# Finding the biaxial strain in the (111) plane at which Ni2AgSn (Heusler) reaches a target density

At what biaxial strain in the (111) plane does Ni2AgSn (Heusler) reach a density of 9.815 g/cm³, within 0.020 g/cm³? Calculations with PBEsol in the unnamed plane-wave code can answer that, as follows. Runs can be set up at 0, +0.8, +1.6 and +2.4 %, but not at any setting other than these.

The first run, at +1.6 %, gives 9.920 g/cm³.

So far the result is too high, and because stretching a crystal usually lowers its density, the search moves to +2.4 %. That run gives 9.812 g/cm³.

That is within tolerance of the target, so the search stops here.

Between the runs, an interpolation gives about +2.378 % as the setting for exactly 9.815 g/cm³.